Matching a required ionisation energy within films that contain carbon

Among 8 films that contain carbon, an ionisation energy of 6.87 eV, within 0.20 eV, is sought. Each candidate is calculated in turn with PBE in CP2K 2026.2. The structures used here were relaxed with r2SCAN in advance. Earlier calculations provide the band gap listed below for each candidate.

| candidate | crystal structure | film | band gap (eV) |
|---|---|---|---|
| KSrCO3F(11-20) | P-6m2 | 13.1 Å | 3.622 |
| BaCSNCl(010) | P2_1/m | 7.0 Å | 3.793 |
| Ag2CO3(001) | P2_1/m | 4.9 Å | 1.471 |
| Rb2PtC2(11-20) | P-3m1 | 8.2 Å | 0.382 |
| Rb2PdC2(11-20) | P-3m1 | 5.3 Å | 0.875 |
| Na2PdC2(11-20) | P-3m1 | 4.5 Å | 1.281 |
| MgC2(001) | I4/mmm | 11.2 Å | 2.388 |
| KCSN(010) | Pbcm | 6.6 Å | 4.371 |

Within films that contain carbon, earlier results show band gap and ionisation energy mostly rising together, a larger band gap with a higher ionisation energy. This guides the search.

Starting with Ag2CO3(001) gives an ionisation energy of 5.79 eV.

The value falls short of the target, so the next candidate has a larger band gap. MgC2(001), at 2.388 eV, gives 6.92 eV.

This is within the tolerance, and the search stops at this crystal after two runs.